This section describes a search for the pressure that brings the mean nearest-neighbour distance of Y2TaN3O (Immm) to 2.048 Å, within 0.002 Å. All runs use r2SCAN in the unnamed plane-wave code. Runs can be carried out at 0, 5, 10 and 15 GPa only.

An initial calculation at 0 GPa yields 2.063 Å. With the value too high, the relation that pressure usually brings the atoms closer together determines the side on which to continue. The run at 5 GPa returns 2.048 Å. As this lies within the tolerance, the search terminates here.